For WMo3Te5S3 (Pm), we look for the pressure that gives a minimum direct gap of 0.92 eV within 0.01 eV. Each run is a calculation with LDA in GPAW 26.7.0. The geometries entering these calculations come from an earlier relaxation with rev-vdW-DF2. Runs are available at 0, 1, 2, 3 and 4 GPa and at no other settings.

Starting at 0 GPa, the value comes out as 0.95 eV.

An initial value above the target, obtained at the limit of the range, left settings on only one side to try. Next was 1 GPa: 0.92 eV. Since this is within the tolerance, the search is complete.